The task is to find the biaxial strain in the (001) plane at which the volume per atom of BaZnSeO (Pm) reaches 22.1 Å³, within 0.1 Å³, using PET-MAD-S 1.6 calculations in UPET 0.3.1. Only the settings -3, -1.5, 0, +1.5 and +3 % were available for the runs.

The search begins at 0 %, with a result of 22.4 Å³.

The value so far is too high. Since stretching a crystal usually gives it more volume, the next setting is -1.5 %, which gives 22.1 Å³.

Here the target of 22.1 Å³ is met within the tolerance, after two runs in total.